Finding the pressure that gives Zn3AlInO6 (R3m) a target volume per atom

At what pressure does the volume per atom of Zn3AlInO6 (R3m) come to 11.55 Å³, within 0.04 Å³? To find out, we ran PET-MAD-S 1.6 calculations in UPET at several settings. Runs are only possible at the following settings: 0, 3, 6 and 9 GPa.

Starting from 0 GPa, the result is 11.89 Å³.
Our current value is too high. Physics points the way here: pressure lowers the volume per atom. Following that, we moved to 6 GPa and obtained 11.47 Å³.
The target now lies between the results at 0 GPa and 6 GPa, so the next run is at 3 GPa, between the two. It gives 11.67 Å³.
The search ends without a setting that meets the tolerance. The target of 11.55 Å³ lies between the results for the neighbouring settings 3 GPa and 6 GPa, but neither comes close enough. The nearer of the two is 6 GPa, with 11.47 Å³, and a straight line between the two results reaches the target at about 4.8 GPa.